This section reports on a search among 8 point defects in crystals that contain cadmium for one with a defect formation energy of 1.632 eV, with a tolerance of 0.200 eV. Each candidate is calculated in turn with LDA in Quantum ESPRESSO.

The table below records the maximum shift of a host atom of the candidates, taken from earlier calculations.

```
candidate,crystal structure,defect,max. shift of a host atom (Å)
CdSnO3,R-3,"Sn vacancy, cell of 39 atoms",0.315
CdHgSeS,P3m1,"Cd vacancy, cell of 35 atoms",0.329
MgZn4CdO6,P3m1,"Zn vacancy (site 3 of 4), cell of 35 atoms",0.262
ZnCd3S4,Cm,"Cd-on-Zn antisite, cell of 32 atoms",0.175
ZnCdO2,P-4m2,"Zn interstitial, cell of 33 atoms",0.214
Cd2SeS,Pmn2_1,"Se-on-S antisite, cell of 32 atoms",0.090
Zn3CdO4,P3m1,"O vacancy (site 3 of 4), cell of 31 atoms",0.298
MgZn3Cd2O6,P3m1,"Zn vacancy (site 1 of 3), cell of 35 atoms",0.365
```

Within point defects in crystals that contain cadmium, earlier results suggest that the defect formation energy is mostly higher where the maximum shift of a host atom is larger. The candidates are chosen with this in mind. The search started from the Cd-on-Zn antisite in ZnCd3S4, for which the calculated defect formation energy is 0.365 eV. As the value is too low, the search moved to a larger maximum shift of a host atom, taking the Zn vacancy in MgZn4CdO6 (0.262 Å). The outcome was 5.774 eV. Joining the last two results by a straight line gives a maximum shift of a host atom of about 0.195 Å for the target. Among those left, the Zn interstitial in ZnCdO2 (0.214 Å) is nearest, and its result was 1.326 eV. The search now ends without a result. According to the results so far and the rule that directed the search, a maximum shift of a host atom between 0.214 Å and 0.262 Å would be needed. None of the candidates not yet tried has a value in that range. The closest result belongs to the Zn interstitial in ZnCdO2, with 1.326 eV.